To find the pressure at which the volume per atom of FeNi3 (R-3m) comes to 10.43 Å³ (within 0.04 Å³), I ran SevenNet-0 calculations in SevenNet 0.13.0. Keep in mind that calculations could only be done for 0, 3, 6, 9 and 12 GPa.

I began at 12 GPa and got 10.10 Å³. Given that pressure lowers the volume per atom and that the result is too low, 9 GPa is next. That run returned 10.25 Å³. Based on a straight line through the previous two runs, about 5.4 GPa should do it. Running at 6 GPa, the nearest option, gives 10.43 Å³. That is within tolerance of the target, so the search stops here.